**The strain along [010] under uniaxial stress that brings MgZnCdHg3Te6 (P1) to the wanted mean nearest-neighbour distance**

I search for the strain along [010] under uniaxial stress that gives MgZnCdHg3Te6 (P1) a mean nearest-neighbour distance of 2.7381 Å, within 0.0005 Å. The runs use PET-OMAD-S in UPET. I can run the calculations at 0, +1.2, +2.4 and +3.6 % and at no other settings.

The first run, at 0 %, gives 2.7317 Å. The value so far is too low. Since stretching a crystal usually moves its atoms apart, I move to +2.4 %, which gives 2.7380 Å. It falls within the tolerance, which ends the search after two runs.